A chosen effective hole mass sought among crystals of three elements

It was to be found which of 13 crystals of three elements reaches an effective hole mass of 1.187 mₑ, within 0.060 mₑ. For this, the candidates were calculated one at a time with LDA, using GPAW. The crystal structures had been relaxed with r2SCAN before these calculations were made.

The table below gives the band gap for each candidate, as obtained in earlier calculations.

| candidate | structure | band gap (eV) |
|---|---|---|
| Ga5As2P3 | C2 | 1.13 |
| ZnCd3S4 | Cm | 1.00 |
| YGaO3 | P6_3/mmc | 2.53 |
| HfSnO4 | P-42_1m | 2.55 |
| CdSiAs2 | I-42d | 0.41 |
| CsSnF3 | R3c | 3.56 |
| ZnGe2O5 | P-1 | 1.99 |
| YAlP2 | P3m1 | 1.23 |
| Al4As3P | Cm | 1.58 |
| ZrSiC2 | R3m | 0.94 |
| TlGeI3 | R3m | 1.02 |
| ZnBeTe2 | Pmc2_1 | 1.78 |
| Tl3BiSe3 | R3m | 0.88 |

Earlier results for crystals of three elements show that those with a larger band gap mostly have a larger effective hole mass, and this was used to guide the choice of candidates. First, TlGeI3 was calculated, with a result of 0.254 mₑ. To bring the result up, ZnGe2O5 was taken next, as its band gap of 1.99 eV is larger. It gave 2.701 mₑ. A linear estimate from the last two results places the target at a band gap of about 1.39 eV. The nearest remaining candidate is YAlP2, at 1.23 eV, which gave 1.218 mₑ. The tolerance is met, so this is the crystal that was being looked for.